**Selection of a crystal by minimum direct gap from crystals of three elements**

We screen 12 crystals of three elements for a minimum direct gap of 1.823 eV, within 0.100 eV, calculating one candidate after another with LDA in Quantum ESPRESSO.

From earlier calculations, the candidates have the following volumes per atom.

| candidate | structure | volume per atom (Å³) |
|---|---|---|
| AlIn2As3 | I-4m2 | 25.569 |
| TaAgO3 | cubic perovskite | 11.917 |
| MgSiO3 | Pnma | 7.971 |
| CaTiO3 | P4mm | 11.214 |
| Li8SnO6 | P6_3cm | 9.371 |
| HfGeO3 | cubic perovskite | 13.121 |
| NbRuSb | half-Heusler | 18.799 |
| Ca4P2O | I4/mmm | 20.348 |
| TiSiO4 | Cmmm | 8.894 |
| YTaO4 | P2/c | 11.758 |
| NaAg3S2 | Fd-3m | 18.116 |
| HfGe5N8 | R-3m | 10.367 |

Earlier results for crystals of three elements show that those with a larger volume per atom mostly have a smaller minimum direct gap, which guides the choice. The first candidate is CaTiO3, with a minimum direct gap of 2.853 eV. Too high, so we move to a larger volume per atom: HfGeO3, with 13.121 Å³, gives 1.860 eV. The result is within tolerance, and the search ends with this crystal after two runs.